Which of 13 crystals that contain titanium has a formation energy of -0.9912 eV/atom, within 0.1000 eV/atom? We calculate the formation energy one candidate at a time with r2SCAN in the unnamed plane-wave code. From earlier calculations, the mean nearest-neighbour distance of each candidate is already known:

| candidate | structure | mean nearest-neighbour distance (Å) |
|---|---|---|
| Ti2GaNi2P | R3m | 2.3695 |
| TiCu4Ru | F-43m | 2.4994 |
| NaLuTi2O6 | Amm2 | 1.9564 |
| TiSnO3 | P2_1/m | 1.8872 |
| Sr2TiSnO6 | Pmm2 | 2.0991 |
| HfTiNbN3 | I4mm | 2.1406 |
| ZrTiO2 | P321 | 2.1001 |
| TiSiGe | P2/c | 2.5505 |
| HfTiNb2Si8 | Cm | 2.5100 |
| Ti4Al2CN | P-3m1 | 2.2761 |
| Ti2CoCu | P2_1/m | 2.4309 |
| TiCo3Ru3Mo | Pm | 2.5488 |
| Zr3TiSe8 | Pmm2 | 2.5688 |

Among crystals that contain titanium, a larger mean nearest-neighbour distance has mostly gone with a higher formation energy in earlier results, and this guides which candidate we try. The first candidate is ZrTiO2, with a formation energy of -2.8217 eV/atom. The result is below the target, which points to a crystal with a larger mean nearest-neighbour distance. For TiCu4Ru, with a mean nearest-neighbour distance of 2.4994 Å, the value obtained is -0.0446 eV/atom. A linear estimate based on the last two results gives a mean nearest-neighbour distance of about 2.3633 Å. The closest remaining candidate, Ti2GaNi2P with 2.3695 Å, gives -0.7914 eV/atom. A straight line through the last two results puts the target at a mean nearest-neighbour distance of about 2.3347 Å. Of the remaining candidates, Ti4Al2CN comes closest, with 2.2761 Å, and gives -1.0592 eV/atom. This is the crystal we were looking for, so the search ends here.